Using r2SCAN+rVV10 in VASP, I calculate the band gap of 13 sheets that contain bromine one at a time until one gives 2.948 eV within 0.100 eV.

Earlier calculations provide the mean nearest-neighbour distance for each candidate, as follows.

| candidate | form | mean nearest-neighbour distance (Å) |
|---|---|---|
| CrCoS2Br2 | single layer | 2.338 |
| PbBr2 | 3 layers | 3.031 |
| CrSBr | single layer | 2.428 |
| Hf2BrN2Cl | single layer | 2.340 |
| PbIBr | single layer | 3.104 |
| NiBr2 | single layer | 2.538 |
| CrBr3 | 2 layers | 2.504 |
| TiBrO | single layer | 2.212 |
| FeBr2 | single layer | 2.605 |
| Bi2BrClO2 | single layer | 2.584 |
| Hf2IBrN2 | single layer | 2.409 |
| Hf2BrN2F | single layer | 2.271 |
| CdBr2 | single layer | 2.788 |

In earlier results for sheets that contain bromine, the band gap mostly rises with the mean nearest-neighbour distance, so a larger mean nearest-neighbour distance points to a larger band gap. I picked candidates on that basis. My first calculation is for CdBr2 and gives 3.942 eV. To bring the value down, I pick Bi2BrClO2, with a smaller mean nearest-neighbour distance (2.584 Å), and get 2.960 eV. With this result, the search is complete. This is the crystal I was after.